Target: density of TaCoIrRu (Pmmm) equal to 16.327 g/cm³ (tolerance 0.007 g/cm³). Varied: strain along [100] under uniaxial stress. Method: PBEsol, GPAW. Calculations are available only at -1.6, -0.8, 0, +0.8 and +1.6 %.

The first run, at +1.6 %, gives 16.196 g/cm³. Value so far: too low. Physically, stretching a crystal usually lowers its density. The search therefore moves to 0 %, with the result 16.267 g/cm³. A straight line through the last two runs reaches the target at about -1.35 %. The nearest available setting is -1.6 %, which gives 16.328 g/cm³. With 16.328 g/cm³ at -1.6 %, the target of 16.327 g/cm³ is met after three runs.